Search for the biaxial strain in the (0001) plane that yields a target minimum direct gap in WS2 (P6_3/mmc)

For WS2 (P6_3/mmc), the biaxial strain in the (0001) plane yielding a minimum direct gap of 1.614 eV to within 0.020 eV is sought. LDA calculations with Elk are used for this purpose. All calculations were carried out on structures previously relaxed with PBE+D3(BJ). Runs could be performed at -0.8, 0, +0.8 and +1.6 % only.

At 0 %, a value of 1.809 eV is obtained. Being too high, this value is followed by a second run at -0.8 %, which is needed to determine the direction of change and gives 1.922 eV. Linear estimation based on the last two runs gives a setting of about +1.38 %. The run at +1.6 %, the closest available, results in 1.602 eV. This result is within the tolerance, so the search was concluded.